The task: find, among 16 crystals that contain lead, a crystal whose band gap is 0.88 eV within 0.10 eV. We run HSE06 in VASP 6.6.1, one candidate at a time. We used structures already relaxed with r2SCAN and did not relax them again.

The mean atomic mass of each candidate is already known and listed here.

| candidate | structure | mean atomic mass (u) |
|---|---|---|
| Hg4PbSe2S3 | I4mm | 126 |
| SnPb2Se3 | P-3m1 | 128 |
| Pb4TeSO10 | Cm | 72 |
| Ag2PbO2 | C2/c | 91 |
| Ba3PbO | Pm-3m | 127 |
| ZrTiPb2O6 | R3m | 65 |
| ZrPbN2 | R-3m | 82 |
| CsPbBr3 | cubic perovskite | 116 |
| Mg2PbS3 | P-3m1 | 59 |
| CdPb4Te5 | I4/m | 158 |
| SiPb6O8 | F-43m | 93 |
| ZnBePb2As4 | Ama2 | 99 |
| Pb2SeS | P-4m2 | 131 |
| Hg3Pb3Te5S | Pmmm | 158 |
| PbTiO3 | P4mm | 61 |
| SiPbAs2 | I-42d | 96 |

We can use what is known for crystals that contain lead. In earlier results, those with a higher mean atomic mass mostly had a smaller band gap, so that is how we pick.

The first candidate is Hg3Pb3Te5S, and its band gap comes out as 0.00 eV. Too low. We move to a lower mean atomic mass and take Pb2SeS, with 131 u, which gives 0.92 eV. That is close enough to 0.88 eV. This crystal is the answer, and the search took two runs.